At which strain along [100] under uniaxial stress does the mean nearest-neighbour distance of Si2GeSn2 (Imm2) reach 2.5146 Å, within 0.0008 Å? Calculations with GFN1-xTB in tblite can answer this. Runs were possible at a fixed set of settings only. These were -1.2, 0, +1.2 and +2.4 %.

At 0 %, the calculation gives 2.5097 Å. It is known that stretching a crystal usually moves its atoms apart. With the value too low, the search turns to +2.4 %. The result there is 2.5203 Å. A linear estimate puts the target at roughly +1.1 %. We try +1.2 %, the nearest setting, and get 2.5151 Å. That meets the target of 2.5146 Å, so the search is over.

All of these runs are collected in the table below. They appear in the order they were made.

| strain (%) | mean nearest-neighbour distance (Å) |
|---|---|
| 0 | 2.5097 |
| 2.4 | 2.5203 |
| 1.2 | 2.5151 |